The target is a work function of 3.723 eV for TiMo (Cmmm), with an accepted deviation of 0.001 eV. The required thickness of a film with (100) faces is found from a series of PBEsol calculations in the unnamed code. Only the settings 4.7, 6.3, 7.8 and 9.4 Å are available for runs.

The initial setting is 9.4 Å, for which the calculation gives 3.755 eV. The first run was made at the extreme setting of the range, and the value obtained there was too high. Only settings on one side remain, so 7.8 Å is run next. It gives 3.723 eV. The search therefore ends, the target of 3.723 eV having been reached within the tolerance after two runs.